Aim: find which of 8 films that contain oxygen has an electron affinity of 3.16 eV, within 0.10 eV. The electron affinity is calculated with WC in SIESTA, one candidate at a time. These calculations start from structures relaxed with another method, PBEsol.

For each candidate, earlier calculations provide the band gap. These values are listed below.

| candidate | crystal structure | film | band gap (eV) |
|---|---|---|---|
| ZnO(100) | P4_2/mnm | 8.3 Å | 1.4 |
| Y10S2O13(100) | – | 11 Å, S at the surface | 2.2 |
| TaCrO4(100) | Pmn2_1 | 7.6 Å | 0.1 |
| La2ScInO6(010) | P2_1/c | 5.9 Å | 2.9 |
| SrWO4(001) | I4_1/a | 8.9 Å | 4.4 |
| Na2SO4(001) | Fddd | 9.3 Å | 5.0 |
| TiGeO4(010) | Cmmm | 6.4 Å | 1.8 |
| SiO2(0001) | P3_221 | 9.1 Å | 3.8 |

Guide for the search: in earlier results for films that contain oxygen, the electron affinity is mostly smaller where the band gap is larger. The first candidate, La2ScInO6(010), gives 2.34 eV. The last result is too low, so the search moves to a smaller band gap. TiGeO4(010) (1.8 eV) gives 6.06 eV. A straight line through the last two results puts the target at a band gap of about 2.7 eV. Of the candidates left, Y10S2O13(100) comes nearest with 2.2 eV, and it gives 3.13 eV. The result is within the tolerance. This crystal is the answer. The search took three runs.